To find which of 12 crystals that contain chlorine reaches a density of 2.071 g/cm³ within 0.090 g/cm³, the candidates are calculated in turn with HSE06 in the unnamed plane-wave code.

Each candidate's mean atomic mass is already known. The table below lists these values.

| candidate | mean atomic mass (u) |
|---|---|
| Cs2Sn2Br5Cl (Pmc2_1) | 93.8 |
| CsSnCl3 (Pnma) | 71.6 |
| Cs4Sn4Br5Cl7 (Pm) | 82.7 |
| KLiMnCl6 (P312) | 34.9 |
| PdSnCl6 (R-3) | 54.7 |
| Ba2Fe2Se2Cl2O (I4/mmm) | 70.1 |
| Cs4TlCl5 (I4) | 91.3 |
| KNaMnCl6 (P312) | 36.6 |
| KMnAgCl6 (P312) | 46.1 |
| Cs4Sn4BrCl11 (Pm) | 73.8 |
| CoPtCl6 (R-3) | 58.3 |
| InCl (Cmcm) | 75.1 |

In earlier results for crystals that contain chlorine, the density mostly rises with the mean atomic mass, so that a higher mean atomic mass goes with a higher density. The candidates are chosen accordingly. Starting with InCl, the calculated density is 3.999 g/cm³. Because the value is too high, the search turns to KLiMnCl6, which has a lower mean atomic mass (34.9 u). The calculation gives 2.153 g/cm³. The search is complete after two runs, because this crystal matches the target within the tolerance.